The task is to find the pressure at which the band gap of Al4Te2SeS (P3m1) reaches 0.79 eV, within 0.01 eV. This is determined by calculations with PBE+D3(BJ) in VASP. Calculations are available only at the following settings: 0, 0.5, 1 and 2 GPa.

At 0.5 GPa, the calculated value is 0.85 eV. This is above the target. Since one run does not show which direction to take, a second run is made at 1 GPa. It gives 0.79 eV. The result is within the tolerance, so no further runs are needed. Total: two runs.